At which number of layers does the electron affinity of SnO (P4/nmm) reach 2.41 eV, within 0.08 eV? Calculations with r2SCAN+rVV10 in VASP 6.6.1 answer this. Before these calculations, the structures were relaxed with another method, rev-vdW-DF2. Runs could be performed at 1, 2, 3 and 5 layers and at no other settings.

The search begins at 2 layers, which gives 3.46 eV. With the result too high and no direction yet known, a second run is made at 1 layer, giving 2.41 eV. Since this is within the tolerance of the target value, the search was complete after two runs.